We look for a crystal among 12 crystals that contain antimony whose effective electron mass is 0.13 mₑ, to within 0.02 mₑ. Each candidate is calculated in turn with rVV10, using VASP.

The table below gives the band gap of the candidates, as obtained in earlier calculations.

| candidate | band gap (eV) |
|---|---|
| ScGeSb3S7 (P3m1) | 0.68 |
| InBi2SbS6 (R3m) | 0.60 |
| GeBi3SbTe7 (P3m1) | 0.31 |
| ScGeSnSbSe5 (P3m1) | 0.51 |
| GeBi2Sb2S7 (P3m1) | 0.46 |
| GeBiSb3S7 (P3m1) | 0.43 |
| GeBiSbTe4 (R-3m) | 0.37 |
| Ge2BiSbTe5 (P3m1) | 0.45 |
| GeSnBi2Sb2S8 (R3m) | 0.56 |
| Sc3GeSbS7 (P3m1) | 0.85 |
| InGeSb3S7 (P3m1) | 0.54 |
| ScSbSe3 (R3m) | 0.81 |

Earlier results for crystals that contain antimony show that those with a larger band gap mostly have a larger effective electron mass. This guides the choice of the next candidate.

Starting with InBi2SbS6, we obtain an effective electron mass of 0.22 mₑ.

That is above the target, so we choose GeSnBi2Sb2S8, whose band gap of 0.56 eV is smaller. It gives 0.26 mₑ.

For GeSnBi2Sb2S8 the value moved the wrong way, which shows that the band gap is not the only factor. The search continues from here. Since the value is too high, the next candidate is ScGeSnSbSe5, with a smaller band gap of 0.51 eV. Its result is 0.54 mₑ.

The step to ScGeSnSbSe5 increased the distance to the target. Clearly the band gap does not account for everything, so we continue. Since the value is too high, the next candidate is GeBi3SbTe7, with a smaller band gap of 0.31 eV. Its result is 0.12 mₑ.

This is the crystal that was looked for, so the search ends here.